Searching crystals of space group Cmcm for a given minimum direct gap

Which of these 12 crystals of space group Cmcm has a minimum direct gap of 0.674 eV, within 0.080 eV? We find out by calculating one candidate after another with PBE in Quantum ESPRESSO 7.5. The table lists the mean nearest-neighbour distance of every candidate, taken from earlier calculations.

| candidate | mean nearest-neighbour distance (Å) |
|---|---|
| WO3 | 1.821 |
| La3ReO8 | 2.089 |
| CuBiSCl2 | 2.555 |
| MgGe2O5 | 1.886 |
| CsAuSe | 2.863 |
| K2AgBi | 3.239 |
| SrPbO3 | 2.279 |
| BaCdSeO | 2.505 |
| RbHO | 1.578 |
| CsAu2Br3 | 2.852 |
| Y2HfO5 | 2.121 |
| SrCuBiO3 | 2.224 |

For crystals of space group Cmcm, earlier results point one way: a larger mean nearest-neighbour distance mostly comes with a smaller minimum direct gap. The choice of candidate follows this.

Starting with SrCuBiO3, we get a minimum direct gap of 1.410 eV. Too high. So next a crystal with a larger mean nearest-neighbour distance: CuBiSCl2, whose mean nearest-neighbour distance is 2.555 Å. It gives 0.642 eV. So this is the crystal we were looking for.